Here we search for an elastic constant C13 of 131.98 GPa, within 3.00 GPa, among 9 crystals of space group P4/mmm that contain nitrogen. Candidates are calculated one at a time with PBE in VASP.

For each candidate, the volume per atom is known from earlier calculations, as shown in the table.

| candidate | volume per atom (Å³) |
|---|---|
| Sc2PN | 15.33 |
| HfCrN2 | 10.62 |
| TiTaCN | 10.47 |
| ZrTiN2 | 11.02 |
| ScInN2 | 12.34 |
| ScAlN2 | 10.20 |
| Y2PN | 19.00 |
| YSc2GaN4 | 12.13 |
| La2PN | 23.53 |

To choose the next candidate, we use a trend seen in earlier results for crystals of space group P4/mmm that contain nitrogen: those with a larger volume per atom mostly have a lower elastic constant C13. The first candidate is YSc2GaN4, and its elastic constant C13 comes out as 116.50 GPa. The result is below the target. We therefore pick a crystal with a smaller volume per atom, ScAlN2 (10.20 Å³), and get 130.73 GPa. That is close enough to the target of 131.98 GPa, so the search ends with this crystal after two runs.